We want to find, among 8 single layers, a crystal with an ionisation energy of 5.644 eV, allowing 0.040 eV either way. The ionisation energy is calculated for one candidate after another with r2SCAN+rVV10 in VASP 6.6.1. The structures used here were relaxed beforehand with r2SCAN+D3(BJ), another method.

The table below lists the band gap of each candidate, taken from earlier calculations.

| candidate | band gap (eV) |
|---|---|
| Sb2Se3 | 0.771 |
| Bi2Te3 | 1.292 |
| As2Se3 | 0.853 |
| BaSnF4 | 4.515 |
| CrGeTe3 | 0.682 |
| Bi2Se3 | 1.211 |
| HfTiSe2S2 | 0.404 |
| Zr2HfSnS8 | 1.290 |

Earlier results for single layers show that those with a larger band gap mostly have a higher ionisation energy. We can use this to guide our choice.

1. The first candidate is As2Se3, and its ionisation energy comes out as 5.220 eV.
2. To bring the value up toward the target, we try Bi2Te3, with a larger band gap of 1.292 eV. The result is 5.634 eV.

We are now close enough to the target of 5.644 eV, and this crystal is the one we wanted.